**Matching a prescribed minimum direct gap within a set of crystals of four elements**

Calculations with LDA in VASP are used, one candidate at a time, to find which of 12 crystals of four elements has a minimum direct gap of 3.60 eV to within 0.10 eV.

For each candidate, the mean nearest-neighbour distance is already known from earlier calculations and is given in the following table.

| candidate | mean nearest-neighbour distance (Å) |
|---|---|
| YScAl2N4 (P2/m) | 2.13 |
| SrCaTi2O6 (I-42m) | 2.04 |
| HfTiMn2O6 (R3) | 1.97 |
| MgZn3Hg2Se6 (P31m) | 2.46 |
| AlGaBN3 (P3m1) | 1.72 |
| KScTi2O6 (Pmm2) | 1.93 |
| Ba4Sn5PbO15 (P4/mmm) | 2.21 |
| InPb2PO6 (P4/mmm) | 2.01 |
| Al3Ga3As2P4 (Pmm2) | 2.37 |
| Lu2ScGaS6 (P-6m2) | 2.47 |
| KHf2BiO6 (Fm-3m) | 2.19 |
| Sc2TiGeO6 (R3) | 1.98 |

Earlier results for crystals of four elements show that those with a larger mean nearest-neighbour distance mostly have a smaller minimum direct gap. This guides the choice among the candidates.

A first calculation for KScTi2O6 yields 3.06 eV. With the value too low, AlGaBN3 follows, having a smaller mean nearest-neighbour distance of 1.72 Å. It gives 3.62 eV. Since the result is close enough to the target of 3.60 eV, this is the crystal sought, found after two runs.